**Setting the share of Sr replaced by Ba for a target lattice parameter a in SrSi2 (P4_132)**

Which share of Sr replaced by Ba brings the lattice parameter a of SrSi2 (P4_132) to 6.5914 Å, give or take 0.0030 Å? Runs with r2SCAN in VASP settle it. The available runs cover 0, 6.25, 12.5 and 25 % and nothing in between.

We start at 6.25 % and obtain 6.5561 Å. This falls short of the target, but with only one result the direction is unclear. A second run at 0 % gives 6.5395 Å. A linear estimate based on the last two runs lands at about 19.5 %, so the next run uses 25 %, the nearest available setting. It gives 6.5916 Å. This result falls inside the tolerance, and the search stops here.